A band gap of 0.72 eV, within 0.06 eV, is the target. The 14 candidates are crystals that contain indium, and each is calculated individually with G0W0@LDA in ABINIT. The structures were not relaxed at the level used here. They were relaxed beforehand with PBE.

The candidates and their known mean atomic masses are listed below.

| candidate | mean atomic mass (u) |
|---|---|
| AlInAsP (P3m1) | 61.9 |
| InP (wurtzite) | 72.9 |
| InAlN2 (P3m1) | 42.5 |
| ScInN2 (P4/mmm) | 46.9 |
| Be2InN2Cl (P-6m2) | 32.7 |
| AlGaInP3 (P3m1) | 50.7 |
| InBN2 (P3m1) | 38.4 |
| Sc2InN3 (P-3m1) | 41.1 |
| InAlSb2 (P-4m2) | 96.3 |
| GaInAsP (Pmm2) | 72.6 |
| GaInP2 (P-4m2) | 61.6 |
| YScInN3 (P3m1) | 48.5 |
| AlIn2N3 (P-3m1) | 49.8 |
| AlInP2 (R3m) | 50.9 |

The choice of candidates rests on earlier results for crystals that contain indium. In these, the band gap is mostly smaller where the mean atomic mass is higher.

AlIn2N3 is calculated first. The result is 1.70 eV.

The result is above the target. The next candidate, InP, has a higher mean atomic mass of 72.9 u and gives 1.02 eV.

Since the result is too high, InAlSb2 is chosen next for its higher mean atomic mass of 96.3 u. It yields 0.73 eV.

This crystal is therefore the one that was sought.